Setting the uniaxial stress of SiC (Imm2) by strain along [010] under uniaxial stress

At what strain along [010] under uniaxial stress does the uniaxial stress of SiC (Imm2) reach -2.51 GPa, within 0.60 GPa? Calculations with LDA in SIESTA 5.4.2 answer this. Calculations can be done for -1.5, -0.75, +0.75 and +1.5 % and for no other setting.

A first calculation at -1.5 % gives -5.84 GPa. The result is too low, and more stretching needs more tensile stress. So -0.75 % is the next setting. It yields -2.80 GPa. This meets the target, -2.51 GPa, within the tolerance. The search took two runs.